Search among crystals of space group P6/mmm by bulk modulus

Which of 12 crystals of space group P6/mmm has a bulk modulus of 68.8 GPa, within 8.0 GPa, is determined by calculating the bulk modulus for one candidate at a time with PET-OMat-S in UPET. Listed below is the volume per atom of every candidate, as known from earlier calculations.

```
candidate  volume per atom (Å³)
ScPt5                    17.888
CaZn2Pd3                 18.243
TbYGa4                   21.165
YZn3C2                   13.178
VB2                       7.862
TaB2                      9.215
LaRu3Sn2                 20.316
NbB2                      9.349
ThLaAg4                  24.090
LaPd2Si3                 17.535
TiCo6Si6                 11.746
ThCo2                    17.860
```

A trend is known from earlier results for crystals of space group P6/mmm: a larger volume per atom mostly goes with a lower bulk modulus. It is applied here to guide the choice. The first candidate is NbB2, with a calculated bulk modulus of 262.9 GPa. A larger volume per atom is sought because the last value is too high. The candidate TbYGa4 (21.165 Å³) is taken and gives 68.9 GPa. This is the crystal that was looked for. The search is concluded after two runs.